Finding the isotropic strain that gives CdSe (zinc blende) a target band gap

Using PBE in the unnamed code, we looked for the isotropic strain at which the band gap of CdSe (zinc blende) equals 0.68 eV to within 0.01 eV. The settings open to us are -3, -2.5, -1.5, -1, -0.5, 0, +1, +1.5, +2 and +2.5 %, and no runs are possible in between.

At 0 %, the first calculation yields 0.49 eV. Because the result is too low and the trend is not yet known, a second calculation follows at +1 %, with 0.43 eV.

Drawing a straight line through the last two results puts the target near −3.17 %, so we run at −3 %, the closest setting available, and get 0.68 eV. This meets the tolerance, and the search is finished.